### Adjustment of share of Ir replaced by Pt to set the formation energy of Ti2Co3Ir3 (R-3m)

Question: at which share of Ir replaced by Pt does the formation energy of Ti2Co3Ir3 (R-3m) reach -0.52 eV/atom, within 0.01 eV/atom? The answer is obtained from PBEsol calculations in the unnamed plane-wave code. Calculations are available only at 0, 33.3, 66.7 and 100 %.

Starting at 0 %, the value obtained is -0.48 eV/atom.

Run 1 was placed at a boundary setting and returned a value above the target. All remaining candidates lie on one side of it. The next run, at 66.7 %, returned -0.55 eV/atom.

A straight line through the last two results puts the target near 38 %. At 33.3 %, the nearest setting available, the value is -0.52 eV/atom.

This satisfies the tolerance for the target value -0.52 eV/atom, and the search ends after three runs.